Goal: find the pressure at which the lattice parameter a of InCoNi (P6_3/mmc) reaches 4.2713 Å, within 0.0060 Å. Calculations with MACE-MPA-0 in MACE are used to answer this. Available settings for the runs: 0, 4, 8, 12 and 16 GPa, and no others.

Starting point 0 GPa yields 4.3370 Å. Current result is too high, and pressure usually shortens the lattice parameters. That points to 8 GPa, which comes out at 4.2679 Å. The result at 8 GPa, 4.2679 Å, lies within the tolerance, so the search stops here after two runs.